Calculations with MACE-MPA-0 in MACE were made one candidate at a time to find which of 12 crystals that contain indium had an elastic constant C12 of 73.30 GPa, with a tolerance of 3.00 GPa. Values of the mean nearest-neighbour distance, known for each candidate from earlier work, are given in the table below.

| candidate | mean nearest-neighbour distance (Å) |
|---|---|
| InAgO (P4/mmm) | 2.3080 |
| ScInPdPt (F-43m) | 2.8551 |
| SrLiIn3P4 (P-43m) | 2.5861 |
| Al2InSb3 (P3m1) | 2.7084 |
| La3InN (Pm-3m) | 2.7700 |
| InCo4Ge3 (R3) | 2.4092 |
| V2InN (P6_3/mmc) | 2.2238 |
| In4SbAsP2 (P-4m2) | 2.6463 |
| InCuIr4O8 (F-43m) | 2.0890 |
| In6AsP5 (P3m1) | 2.5917 |
| InNi2Ag (P-6m2) | 2.6042 |
| InTe (rock salt) | 3.1480 |

For crystals that contain indium, earlier work had found that the elastic constant C12 tended to be lower when the mean nearest-neighbour distance was larger. This served as a guide in choosing candidates. A first calculation, for In4SbAsP2, gave an elastic constant C12 of 30.74 GPa. This was too low, so a crystal with a smaller mean nearest-neighbour distance was taken next: InAgO, whose mean nearest-neighbour distance was 2.3080 Å. It gave 75.33 GPa. This met the target: InAgO gave 75.33 GPa, and no further candidates were needed.